### Dependence of the band gap of Ta3VO10 (Pm) on biaxial strain in the (100) plane

To locate the biaxial strain in the (100) plane that brings the band gap of Ta3VO10 (Pm) to 1.29 eV (tolerance 0.01 eV), we carried out a series of PBEsol calculations with GPAW. Calculations are available only at the following settings: -1.5, -0.75, 0, +0.75 and +1.5 %.

An initial calculation at -0.75 % yields 1.43 eV. This lies above the target. A second run at 0 %, needed to determine the direction of change, yields 1.35 eV. A straight line through the last two runs reaches the target at about +0.56 %. The nearest available setting, +0.75 %, gives 1.29 eV. The tolerance is thus satisfied, and the search terminates after three runs.